## Worked exercise: screening crystals that contain fluorine for a given elastic constant C44

The exercise asked which of 10 crystals that contain fluorine had an elastic constant C44 of 27.77 GPa, within 1.00 GPa. The elastic constant C44 was calculated with MACE-MPA-0 in MACE 0.3.16, one candidate at a time.

Before the search, we gathered the volume per atom of each candidate from earlier calculations:

| candidate | volume per atom (Å³) |
|---|---|
| ZrCoF6 (Fm-3m) | 17.085 |
| Cs3CuF5 (P4/mbm) | 23.793 |
| BaF2 (fluorite) | 20.855 |
| NiHgF3 (cubic perovskite) | 13.495 |
| NaF (rock salt) | 13.320 |
| K2WCl2F4 (P4/mmm) | 21.761 |
| KMnF3 (cubic perovskite) | 15.643 |
| Cs2TlMoF6 (Fm-3m) | 22.710 |
| MnNiF6 (R-3) | 12.228 |
| RbF (rock salt) | 23.388 |

Earlier data on crystals that contain fluorine showed a larger volume per atom mostly paired with a lower elastic constant C44. The next candidate was chosen with this in mind. The search started with ZrCoF6. Its elastic constant C44 was 13.57 GPa. The value lay below the target, so the search moved to a smaller volume per atom. For NiHgF3, with 13.495 Å³, the calculation gave 35.70 GPa. According to a straight line through the two latest points, the target corresponded to a volume per atom near 14.781 Å³. We chose KMnF3, whose volume per atom of 15.643 Å³ came closest, and obtained 26.90 GPa. This crystal fell within the tolerance, so the search was complete after three runs.